## A search among crystals that contain nitrogen for a given density

This search looks among 9 crystals that contain nitrogen for one with a density of 3.9 g/cm³, within 0.1 g/cm³. Candidates are calculated one by one with PBEsol in VASP. For each candidate, the known mean atomic mass is shown in the table.

| candidate | structure | mean atomic mass (u) |
|---|---|---|
| MnAl3N | P4/mmm | 29.98 |
| Y2Sc5N7 | C2/m | 35.76 |
| Ti6CN5 | C2/m | 30.77 |
| BaCa2BiN | P4/mmm | 88.09 |
| SrCdNF | R3m | 58.26 |
| GaIn4BN6 | P3 | 51.99 |
| Pt2BiN3 | P2_1 | 106.86 |
| KLi3H8N4 | I-4 | 7.75 |
| ZrTiN2 | R-3m | 41.78 |

Earlier results for crystals that contain nitrogen show a trend. Those with a higher mean atomic mass mostly have a higher density. We use this to guide the choice.

1. For Y2Sc5N7, the first candidate, the calculated density is 4.9 g/cm³.
2. This is too high, so the next candidate has a lower mean atomic mass: MnAl3N, with 29.98 u. It gives 3.9 g/cm³.

The result is close enough to the target of 3.9 g/cm³. This crystal is the answer, found after two runs.